# Searching point defects in crystals that contain ruthenium for a given substitution energy

Which of 11 point defects in crystals that contain ruthenium has a substitution energy of 1.358 eV, within 0.060 eV? The substitution energy was calculated for one candidate at a time with PET-OMAD-S in UPET 0.3.1.

Values of the change in volume per atom from earlier calculations are available for all candidates and are shown in the table.

| candidate | crystal structure | defect | change in volume (%) |
|---|---|---|---|
| NiRuGe2 | Pmn2_1 | Ir-doped, cell of 32 atoms | 0.3 |
| Sr2TiRuO6 | P4/mmm | Sc-doped, cell of 40 atoms | -1.1 |
| Al3CoNiRu | P3m1 | Si-doped, cell of 36 atoms | -0.4 |
| RuP3 | P-1 | Sn-doped, cell of 48 atoms | 1.6 |
| NbAlRu2 | Heusler | Sn-doped, cell of 32 atoms | 1.2 |
| AlRu | CsCl type | Si-doped, cell of 32 atoms | -0.6 |
| Ga4CuRu | Pmmm | Mo-doped, cell of 24 atoms | 1.5 |
| TiRuGe | P4/nmm | Si-doped, cell of 24 atoms | -0.5 |
| RuBiO3 | R3c | Cd-doped, cell of 30 atoms | -0.7 |
| RuO2 | P4_2/mnm | Ir-doped, cell of 24 atoms | 0.3 |
| Pt3Ru2 | R-3m | Ag-doped, cell of 35 atoms | 0.2 |

The selection is guided by earlier results for point defects in crystals that contain ruthenium: in these, a larger change in volume per atom mostly goes with a higher substitution energy.

Starting with Si-doped TiRuGe, the result is -0.274 eV.

To raise the result, a candidate with a larger change in volume per atom is needed. Sn-doped NbAlRu2, at 1.2 %, gives 1.350 eV.

This crystal meets the target within the tolerance and is the one sought.